The search covers 8 crystals of space group R-3 and seeks a minimum direct gap of 3.7 eV, within 0.2 eV. The minimum direct gap of each candidate is calculated separately with HSE06 in VASP. The structures were taken from an earlier relaxation with PBEsol.

For all candidates, the mean atomic mass is already available, as listed below.

```json
[
  {"candidate": "YScO3", "mean atomic mass (u)": 36},
  {"candidate": "CsAsF6", "mean atomic mass (u)": 40},
  {"candidate": "Al2O3", "mean atomic mass (u)": 20},
  {"candidate": "ScAlO3", "mean atomic mass (u)": 24},
  {"candidate": "KTaO3", "mean atomic mass (u)": 54},
  {"candidate": "MgGeO3", "mean atomic mass (u)": 29},
  {"candidate": "ZnSiO3", "mean atomic mass (u)": 28},
  {"candidate": "IClO", "mean atomic mass (u)": 59}
]
```

Among crystals of space group R-3, a higher mean atomic mass mostly goes with a smaller value of minimum direct gap, according to earlier results. The search makes use of this.

The calculation for ScAlO3, taken first, yields 6.5 eV.

Because the result is too high, KTaO3 is calculated next. Its mean atomic mass of 54 u is higher, and it yields 6.3 eV.

The result lies above the target. The search therefore moves to IClO, whose mean atomic mass is higher at 59 u, and obtains 2.5 eV.

No untried candidate has a mean atomic mass between 54 u and 59 u, which is the range that the guiding rule and the results so far indicate for the wanted crystal. The search therefore stops at this point. Its closest result was the value of 2.5 eV for IClO.